Among 11 crystals that contain bismuth, I look for one whose band gap is 5.55 eV within 0.20 eV. Each candidate gets its own PBE0@PBE calculation in GPAW. For the structures, I used the result of a relaxation with PBE done before these runs.

The candidates and their known mean atomic mass are as follows.

| candidate | structure | mean atomic mass (u) |
|---|---|---|
| NaBiO2 | R-3m | 66 |
| GaBiO4 | P3_121 | 57 |
| Sn2Bi2O7 | Fd-3m | 70 |
| GaIn2BiSe6 | R3 | 98 |
| K2BiSbO6 | R3 | 50 |
| BiSb | R3m | 165 |
| Li2Pd4BiAsO8 | P4mm | 53 |
| Bi2AsPO8 | C2 | 54 |
| AgBiS2 | R-3m | 95 |
| NaLiBi2F12 | R-3m | 42 |
| Ba2ZnBiSb | Ima2 | 134 |

Earlier results for crystals that contain bismuth show that those with a higher mean atomic mass mostly have a smaller value of band gap. I use this to choose the next candidate.

First I calculate K2BiSbO6 and get 3.56 eV. Too low, so I move to a lower mean atomic mass and pick NaLiBi2F12 (42 u). The result is 5.45 eV. This crystal meets the target, and I end the search.